**Which of the crystals that contain palladium reaches the wanted Debye temperature**

The aim is to find, among 15 crystals that contain palladium, a crystal whose Debye temperature is 204 K to within 4 K. The Debye temperature was computed with EAM in LAMMPS, one candidate at a time. Earlier calculations give the volume per atom of every candidate. These values are collected in the table below.

| candidate | structure | volume per atom (Å³) |
|---|---|---|
| Fe2Ni2PdPt3 | Pmm2 | 12.79 |
| FeNi2Pd | P4/mmm | 12.25 |
| Ni3Pd | I4/mmm | 12.02 |
| Co2PdPt | C2/m | 13.01 |
| Pd3Pt5Mo4 | C2 | 15.44 |
| Co3NiPdPt | Pmm2 | 12.32 |
| FeCoNiPd | Pmmm | 12.31 |
| FeNi4Pd | P-3m1 | 11.84 |
| Fe7Pd6Pt | P4/mmm | 13.28 |
| Co3Pd3Pt2 | P4mm | 13.34 |
| Co2Ni2Pd | R-3m | 11.96 |
| Co3PdPt2 | P3m1 | 13.18 |
| Co5AgPd | P2_1/m | 12.73 |
| NiPd | P4/nmm | 13.03 |
| Fe2PdPt | Cmmm | 12.98 |

Earlier results for crystals that contain palladium show that those with a larger volume per atom mostly have a lower Debye temperature. We use this to guide the choice of candidates.

Starting with Fe2Ni2PdPt3, we obtain a Debye temperature of 277 K.

This is too high, so the next candidate should have a larger volume per atom. We chose Co3Pd3Pt2, with a volume per atom of 13.34 Å³, which gives 305 K.

For Co3Pd3Pt2, the value moved away from the target instead of toward it. Clearly the volume per atom is not the only factor, but the search goes on. Since the result is too high, we moved to a larger volume per atom and calculated Pd3Pt5Mo4 (15.44 Å³), obtaining 202 K.

This crystal therefore meets the requirement, and no further candidates need to be calculated.